To identify which of 11 crystals that contain selenium reaches a minimum direct gap of 1.672 eV within 0.100 eV, the minimum direct gap is calculated candidate by candidate with SCAN as implemented in VASP. Prior to these calculations, the structures were relaxed with PBE.

The table below lists the known mean atomic mass of each candidate.

| candidate | structure | mean atomic mass (u) |
|---|---|---|
| Ge3Se2O4 | C2 | 48.9 |
| Ge2TeSe | R-3m | 88.0 |
| Sn3Se2O4 | C2 | 64.2 |
| Zn2SeS | Pmn2_1 | 60.4 |
| InSe | Pnnm | 96.9 |
| Na2Bi2Te3Se | Imm2 | 115.7 |
| Ti3Se2O4 | C2 | 40.6 |
| TaAu3Se3S | R3m | 130.1 |
| Si3Se2O4 | C2 | 34.0 |
| Zn2Cd3TeSe4 | Cm | 91.1 |
| MgSe | P6_3mc | 51.6 |

For crystals that contain selenium, it is known from earlier results that the minimum direct gap is mostly smaller where the mean atomic mass is higher. This relation served as a guide in the search.

For Ge2TeSe, the first crystal calculated, the minimum direct gap comes out as 0.326 eV.

To raise the result, a crystal with a lower mean atomic mass is selected: Ti3Se2O4 (40.6 u). Its calculation yields 1.646 eV.

This crystal meets the target within the tolerance and is thus the one being looked for.